The target is a band gap of 1.02 eV ± 0.20 eV. Among 12 crystals of three elements, candidates are calculated one by one using PBEsol (ABINIT).

The mean nearest-neighbour distance of the candidates, known from previous calculations, is listed below.

```
candidate  structure  mean nearest-neighbour distance (Å)
CsGaO2         Fd-3m                                 2.23
Cu2GeO3         Imm2                                 1.83
Mg3H3N         Pm-3m                                 2.10
ZrSiO4         F-43m                                 1.68
TaAl6Cu       P4/mmm                                 2.74
Li2CuP      P6_3/mmc                                 2.42
LiBO2         P2_1/c                                 1.50
MgPbSe2         P3m1                                 2.66
Zn2SeS           R3m                                 2.35
SiPbS4           I-4                                 2.19
TiNbN2         P-6m2                                 2.16
Al3GaP4           Cm                                 2.37
```

Earlier results for crystals of three elements show that a larger mean nearest-neighbour distance mostly accompanies a smaller band gap. This trend guides the choice of candidates.

Initial candidate: TaAl6Cu, with 0.00 eV. The result is too low. Next is a crystal with a smaller mean nearest-neighbour distance: MgPbSe2, with 2.66 Å. It gives 0.91 eV. MgPbSe2 meets the target with 0.91 eV (target 1.02 eV), after two runs.